Worked example: searching crystals that contain yttrium for a given elastic constant C11

Problem: which of 15 crystals that contain yttrium has an elastic constant C11 of 319.39 GPa, within 10.00 GPa? The elastic constant C11 is calculated for one candidate at a time with MACE-MPA-0 in MACE 0.3.16. Here are the candidates together with their mean nearest-neighbour distance, taken from earlier calculations.

```
candidate,mean nearest-neighbour distance (Å)
Y4P2S3 (P-6m2),2.737
YGa5 (P6/mmm),2.802
YTiAl2O6 (P4/mmm),1.981
YScInN3 (P3m1),2.341
LaYAl2O6 (P-3m1),1.960
YPbPO (P4/mmm),2.655
YSc2Al2N5 (R3m),2.181
LaY2ScO6 (R3),2.197
Y2SbTe2S (P-3m1),2.973
YZr2Hf (P3m1),3.185
YAlN2 (R-3m),2.209
LuY3Zr4Hf8 (P-6m2),3.170
Y3Ag2 (P4/mbm),3.096
Y2Mg3Bi4 (P-43m),3.022
Y3ScNi4Sb4 (P-43m),2.709
```

Since earlier results for crystals that contain yttrium show that a larger mean nearest-neighbour distance mostly comes with a lower elastic constant C11, the mean nearest-neighbour distance serves as a guide.

To start, we take LuY3Zr4Hf8, which gives 137.54 GPa. As the value falls short of the target, the next candidate should have a smaller mean nearest-neighbour distance. This is YPbPO, at 2.655 Å, which gives 152.75 GPa. To bring the value up, the next candidate has a smaller mean nearest-neighbour distance: YTiAl2O6 (1.981 Å). It returns 389.81 GPa. From a linear estimate, the target corresponds to a mean nearest-neighbour distance near 2.181 Å. The closest remaining crystal is YSc2Al2N5, at 2.181 Å, and its result is 383.17 GPa. Too high, then. Next is YScInN3, whose mean nearest-neighbour distance of 2.341 Å is larger, and it yields 326.11 GPa. That result matches the target of 319.39 GPa, and the search stops after five runs.